The aim is to find, among 12 crystals of space group Cm, one with an effective electron mass of 1.272 mₑ (tolerance 0.040 mₑ). Candidates are calculated one by one using rSCAN in VASP. All structures were relaxed with r2SCAN in an earlier step, and were not relaxed again for these calculations.

The table below lists the minimum direct gap of each candidate, taken from earlier calculations.

| candidate | minimum direct gap (eV) |
|---|---|
| Al2Ga3InN6 | 2.3 |
| MgZnSi2O6 | 2.4 |
| LuNb2AlO8 | 3.7 |
| Sc5InN6 | 2.3 |
| YScAlInN4 | 2.2 |
| Ba2SrTi3O9 | 2.8 |
| Al5GaP4N2 | 0.7 |
| Zn6Se5S | 1.9 |
| AlGaIn4As6 | 0.4 |
| Mg5Se2S3 | 3.5 |
| Ta2Nb4S15 | 0.7 |
| LaNb2AlO8 | 3.5 |

For crystals of space group Cm, earlier results link a larger minimum direct gap to a larger effective electron mass in most cases, so candidates were chosen with this in mind.

Zn6Se5S is calculated first and gives 0.137 mₑ. The value is below the target, so Mg5Se2S3 is chosen for its larger minimum direct gap of 3.5 eV. Its result is 0.247 mₑ. With the result too low, the next choice is LuNb2AlO8, which has a larger minimum direct gap (3.7 eV). The calculation gives 1.258 mₑ. This crystal meets the target within the tolerance, and the search finished after three runs.